We sought the biaxial strain in the (001) plane at which MgZnS2 (P-4m2) had a band gap of 3.10 eV, within 0.01 eV, and answered the question with SCAN in VASP. No settings other than -0.75, 0, +0.75 and +1.5 % could be used for the runs.

At 0 %, the first calculation yielded 3.23 eV.
The value was too high. Since one run alone did not indicate the direction, a second one followed at +1.5 %, giving 3.10 eV.
With this value inside the tolerance, the search was complete after two runs.